At which share of Ge replaced by C does the mean nearest-neighbour distance of Si2GeSn (P31m) reach 2.0484 Å, within 0.0200 Å? Calculations with PET-MAD-S 1.6 in UPET 0.3.1 are used to find it. No settings other than 0, 33.3, 66.7 and 100 % can be run.

A first calculation at 0 % yields 2.4316 Å.

Because the first run sat at the edge of the range and its value was too high, the search can only move in one direction. 33.3 % is next and yields 2.2574 Å.

A linear estimate from the last two runs puts the target near 73 %. The next run is at 66.7 %, the closest setting available, and gives 2.0572 Å.

That meets the target of 2.0484 Å. Search complete.